# SnSe2 (CdI2 type): the strain along [11-20] under uniaxial stress that gives a chosen band gap

This search looks for the strain along [11-20] under uniaxial stress that gives SnSe2 (CdI2 type) a band gap of 0.650 eV, within 0.010 eV. All runs use G0W0@PBE in VASP. Structures come from an earlier relaxation with PBE+D3(BJ). The choice is limited to 0, +0.75, +1.5 and +2.25 %. Runs at other settings are not possible.

The first run is at 0 %. It gives 0.725 eV.

Run one was at an extreme setting. The value was above the target. Only one direction is left to search. +1.5 % was tried next. Result: 0.568 eV.

The last two points on a straight line give about +0.72 % for the target. The run goes to +0.75 %, the nearest option, and gives 0.656 eV.

This lies within the tolerance. The search ends.